At which biaxial strain in the (0001) plane does TaN (WC type) reach a mean nearest-neighbour distance of 2.2243 Å, to within 0.0008 Å? This is settled by PBE calculations run in CP2K. Runs can be done at -0.5, 0, +0.5 and +1 % only.

A first run is made at 0 % and gives 2.2297 Å.
Because stretching a crystal usually moves its atoms apart, a value that is too high means stepping toward -0.5 %. Result: 2.2247 Å.
Close enough to 2.2243 Å. Done after two runs.